## The volume per atom of VSn3Se2S6 (P2/m) as a function of biaxial strain in the (001) plane: work so far

Using PBE+D3(BJ) in VASP, we search for the biaxial strain in the (001) plane that brings the volume per atom of VSn3Se2S6 (P2/m) to 22.10 Å³, accepting any result within 0.02 Å³. The calculations can be done at -1.6, -0.8, 0, +0.8 and +1.6 % and at no other settings.

A first run at -1.6 % yields 21.68 Å³. Our current value was too low. Physics helps here: stretching a crystal usually gives it more volume. That fixes the side of the next setting, 0 %, and the run there gave 21.99 Å³. Drawing a straight line through the last two results puts the target at roughly +0.57 %. The next run was therefore at +0.8 %, the nearest available setting, and gives 22.09 Å³. That result falls inside the tolerance, and the search ends after three runs.